The goal is to find which of 12 point defects in crystals that contain platinum has a change in volume per atom of 1.09 %, within 0.20 %. The change in volume per atom is calculated with PBE+D3(BJ) in the unnamed code, one candidate at a time. The table below lists the distance to the site's neighbours of each candidate. These values come from earlier calculations.

```
candidate   crystal structure                                                               defect  mean distance to neighbours (Å)
PtSe2               CdI2 type                                           Te-doped, cell of 27 atoms                            2.634
ZrPtSe2S2               P-3m1                                            P-doped, cell of 48 atoms                            2.555
PtTe2               CdI2 type                                            I-doped, cell of 27 atoms                            2.818
Pt4TeSe6S                P3m1                                           Bi-doped, cell of 48 atoms                            2.733
PtS2                CdI2 type  P-doped, −0.8% biaxial strain in the (0001) plane, cell of 27 atoms                            2.391
PtSnS4                  P-3m1   Sb-doped, +2% biaxial strain in the (0001) plane, cell of 24 atoms                            2.642
Pt3Se4S2                 P3m1                                                             6.25% Br                            2.616
Pt3SnSe6S2               P3m1                                           As-doped, cell of 48 atoms                            2.516
PtSeS                    C2/m                                                             12.5% Sb                            2.652
Pt2TeSeS2                  Pm                                                             12.5% As                            2.507
PtTeSe                   P3m1                                                                25% P                            2.456
PtSnTe4                  P2/m                                           In-doped, cell of 24 atoms                            2.966
```

Earlier results for point defects in crystals that contain platinum show a trend. Those with a larger distance to the site's neighbours mostly have a larger change in volume per atom. We use this to guide the choice.

The first candidate is P-doped ZrPtSe2S2. Its change in volume per atom comes out as −1.01 %. The result falls short of the target. The next crystal needs a larger distance to the site's neighbours. Bi-doped Pt4TeSe6S fits this with 2.733 Å. Its result is 1.33 %. From the last two results, a straight line points to a distance to the site's neighbours near 2.715 Å. Among those left, PtSeS with 12.5% Sb has the closest value, 2.652 Å. The calculation gives 3.61 %. With PtSeS with 12.5% Sb, the search moved in the wrong direction. This goes against the rule of thumb. Other things besides the distance to the site's neighbours must matter. The next step follows. Since the value is too high, the search moves to a smaller distance to the site's neighbours. The next candidate is Pt3Se4S2 with 6.25% Br, with 2.616 Å. It gives 1.01 %. This crystal meets the target. No further candidates need to be checked.